## Finding a crystal with a chosen band gap among crystals that contain sodium

Which of these 8 crystals that contain sodium has a band gap of 1.511 eV, within 0.100 eV? We calculate the band gap for one candidate at a time, using r2SCAN in the unnamed plane-wave code.

From earlier calculations we already know the formation energy of each candidate. Here they are:

```
candidate          formation energy (eV/atom)
Na4Mg4Sb3P (Cm)                         -0.50
Na6CuAuO4 (Cmmm)                        -1.22
NaZnP (P4/nmm)                          -0.53
NaLiNbSbO6 (R3)                         -2.26
NaSrInHg (P4/mmm)                       -0.36
NaLaZrTiO6 (P2/m)                       -3.35
NaBiS2 (Fdd2)                           -0.88
Na9Ga4 (Cmcm)                           -0.03
```

Earlier results tell us something useful about crystals that contain sodium: when the formation energy is higher, the band gap is mostly smaller. This guides which candidate we pick.

We start with NaLiNbSbO6. Its band gap comes out as 3.435 eV.

To bring the value down, we go to a crystal with a higher formation energy: NaSrInHg, at -0.36 eV/atom. This gives 0.000 eV.

With a straight line through the last two results, the target should be at a formation energy of about -1.20 eV/atom. Nearest to that among the rest is Na6CuAuO4, at -1.22 eV/atom, which gives 1.819 eV.

Following a straight line through the two latest results, we want a formation energy near -1.07 eV/atom. NaBiS2, with -0.88 eV/atom, is the closest one left. It gives 1.515 eV.

We have found our crystal, so the search is finished.